Locating a specified maximum zone-centre phonon frequency without LO shift among crystals that contain molybdenum

One candidate at a time, PET-OMAD-S calculations in UPET 0.3.1 give the maximum zone-centre phonon frequency without LO shift of 11 crystals that contain molybdenum, until one reaches 355.63 cm⁻¹ within 20.00 cm⁻¹.

The following table lists the mean nearest-neighbour distance for each candidate, taken from earlier calculations.

```
candidate          mean nearest-neighbour distance (Å)
TiVMoC2 (R3m)                                    2.081
MoTeO6 (P4mm)                                    1.862
Ti2NiMo (Heusler)                                2.633
HfMoSi4 (Cmme)                                   2.623
WMoCO (P3m1)                                     1.999
AlMoN2 (R-3m)                                    2.040
W2Mo5 (C2/m)                                     2.712
Nb3MoSi8 (P2/m)                                  2.640
Li2HfMoO6 (C2)                                   1.959
ZrMoN2 (P4/mmm)                                  2.204
ZrHfW2Mo2 (Imm2)                                 2.812
```

In crystals that contain molybdenum, the maximum zone-centre phonon frequency without LO shift is mostly lower when the mean nearest-neighbour distance is larger, as earlier results show. The search uses this trend to pick candidates.

Calculation of AlMoN2 comes first and gives 775.87 cm⁻¹.

Too high. The next candidate, Nb3MoSi8, has a larger mean nearest-neighbour distance of 2.640 Å and gives 343.21 cm⁻¹.

Nb3MoSi8 meets the target of 355.63 cm⁻¹ with 343.21 cm⁻¹, after two runs.